# Finding the right biaxial strain in the (100) plane for a target density in HfWO5 (C2)

At which biaxial strain in the (100) plane does the density of HfWO5 (C2) come to 8.463 g/cm³, within 0.020 g/cm³? I tried to answer this with PBEsol calculations in VASP. The settings available to me were limited to 0, +1.2, +2.4 and +3.6 %.

My first run, at +3.6 %, gives 8.173 g/cm³. So far the value was too low. It is well established that stretching a crystal usually lowers its density, so the next setting to try was +1.2 %, and it gave 8.472 g/cm³. That is close enough to the target of 8.463 g/cm³, so the search ends after two runs.